This section follows a search for the biaxial strain in the (100) plane that gives ZrSi3O8 (Fmm2) a volume per atom of 20.6 Å³, within 0.1 Å³, the volume per atom being calculated with CHGNet 0.3.0 in the chgnet package. Runs are possible at no settings other than -1.5, 0, +1.5 and +3 %, so the question can be answered only to within the spacing of this set.

Starting at 0 %, one obtains 20.9 Å³. It is known that stretching a crystal usually gives it more volume. With the current value too high, this fixes the side on which the search must continue, and the run with -1.5 % returned 20.6 Å³. This lies within the tolerance, and the search ends here.